### Formation energy of crystals that contain mercury: search for a target value

Which of 17 crystals that contain mercury has a formation energy of -2.28 eV/atom within 0.08 eV/atom? Candidates are calculated one after the other with LDA in SIESTA.

Values of mean nearest-neighbour distance for each candidate, from earlier calculations, are listed below.

```
candidate,mean nearest-neighbour distance (Å)
Cd2HgF6 (C2/m),2.30
HgCdTe2 (Pmc2_1),2.79
ZnHg3Se2S2 (Cm),2.46
K2ZnHgAs2 (P-6m2),2.84
ZnHg2PbTe4 (R3m),2.78
Cd2HgF6 (Immm),2.30
ZnCd2HgS4 (Pc),2.41
Ag2HgSiTe4 (I-42m),2.61
Hg6TeS5 (P31m),2.55
HgO (rock salt),2.39
MgHgSe2 (R3m),2.56
CuAgHgSnSe4 (Aem2),2.48
MgCdHg3S5 (Imm2),2.49
HgCdSe2 (R3m),2.62
HgCdTe2 (I-42d),2.79
Mg2HgAsP (P3m1),2.66
Zn5HgTe3S3 (P3m1),2.44
```

Earlier results show that formation energies of crystals that contain mercury mostly rise with their mean nearest-neighbour distances. The choice of candidates follows this. Starting with Hg6TeS5, the result is -0.31 eV/atom. Above target. Next is Cd2HgF6 (C2/m), with a smaller mean nearest-neighbour distance (2.30 Å). Result: -2.28 eV/atom. The result matches the target, which identifies this crystal as the one sought and ends the search.